We search for the biaxial strain in the (110) plane that brings the in-plane stress of TaW3 (Pm-3n) to −5.2 GPa ± 0.9 GPa. All runs use EAM in LAMMPS. Only the settings -2, -1, +1 and +2 % can be used.

We start at −2 %. The result is −9.8 GPa.

So far the value is too low. We know that more stretching needs more tensile stress. The search therefore moves to +1 % and obtains 4.6 GPa.

A straight line through the last two runs reaches the target at about −1.0 %. The nearest available setting is −1 %. It gives −4.8 GPa.

This value is within the tolerance of the target. The search took three runs in total.